Target formation energy of WMoO4 (single layer) and the share of O replaced by S that yields it

For WMoO4 (single layer), we vary the share of O replaced by S until the formation energy matches −1.556 eV/atom within 0.050 eV/atom. All runs use revPBE in SIESTA 5.4.2. The available settings are limited to 0, 25, 50, 75 and 100 %.

The first run, at 0 %, gives −1.811 eV/atom.

The result at the extreme setting lies below the target, which leaves settings on a single side. Of these, 25 % is the next to run, and it returns −1.537 eV/atom. The result meets the target of −1.556 eV/atom within the tolerance, so the search stops after two runs.